I have 8 crystals that contain phosphorus to choose from, and I want one with a maximum zone-centre phonon frequency without LO shift of 433.23 cm⁻¹ within 10.00 cm⁻¹. I compute the maximum zone-centre phonon frequency without LO shift for one candidate at a time, with PBEsol in the unnamed plane-wave code.

For each candidate, the bulk modulus from earlier calculations is listed below.

| candidate | structure | bulk modulus (GPa) |
|---|---|---|
| Zr2PC | P-3m1 | 176.26 |
| In5AsP3N | R3m | 69.10 |
| Y2TaP3O | Immm | 119.12 |
| In2SbP | P-4m2 | 52.52 |
| InBAsP | Pmm2 | 89.57 |
| AlIn5As2P4 | Cm | 65.91 |
| In6Sb3As2P | P3m1 | 49.15 |
| Zn2GaPN4 | I-4 | 195.28 |

Earlier results for crystals that contain phosphorus indicate that the maximum zone-centre phonon frequency without LO shift tends to be higher when the bulk modulus is higher, so I chose candidates with this in mind.

The first calculation, for In5AsP3N, gives 494.99 cm⁻¹.

Since the result is too high, I moved to In2SbP, whose bulk modulus is lower at 52.52 GPa. The result is 276.89 cm⁻¹.

Drawing a straight line through the two latest results suggests a bulk modulus of roughly 64.40 GPa. The closest remaining crystal is AlIn5As2P4, at 65.91 GPa, which yields 394.99 cm⁻¹.

After three runs, I have not found the crystal I was looking for. From the results so far and the rule behind the search, it should have a bulk modulus between 65.91 GPa and 69.10 GPa, but none of the candidates I have not yet tried falls in that range. The closest result was that of AlIn5As2P4, at 394.99 cm⁻¹.